The question was which of 11 elemental crystals had a Grüneisen parameter of 2.351, within 0.070. The Grüneisen parameter was calculated for one candidate at a time with PET-OMAD-S in UPET. Values of bulk modulus from earlier calculations were available for all candidates and are given below.

```
candidate	bulk modulus (GPa)
Pd (P6_3/mmc)	198
Sr (bcc)	12
Sb (R-3m)	38
Au (P6_3/mmc)	162
Fe (fcc)	300
Cu (P6_3/mmc)	152
Si (Cmcm)	78
In (Cmce)	39
Rh (fcc)	275
Sr (fcc)	12
Sr (hcp)	12
```

For elemental crystals, earlier results indicated that the Grüneisen parameter was mostly larger where the bulk modulus was higher. This rule guided the search.

For the first candidate, In, the result was 1.726. The result was too low, so a crystal with a higher bulk modulus was taken next: Cu, whose bulk modulus is 152 GPa. It gave 2.059. A linear estimate from the last two results placed the target near a bulk modulus of 251 GPa. The closest candidate left was Rh, with 275 GPa, which gave 2.365. This crystal matched the target of 2.351, and the search was ended after three runs.